GPAW calculations with rSCAN guide the search. The target is a density of 4.10 g/cm³ for GaP (zinc blende), within 0.01 g/cm³. We vary the biaxial strain in the (001) plane. Only a fixed set of settings is available: -0.75, 0, +0.75 and +1.5 %.

The first run, at 0 %, gives 4.07 g/cm³.

Physics points the way here: stretching a crystal usually lowers its density. With the value too low, we pick -0.75 %. The result is 4.10 g/cm³.

The result is within the tolerance, so no further run is needed.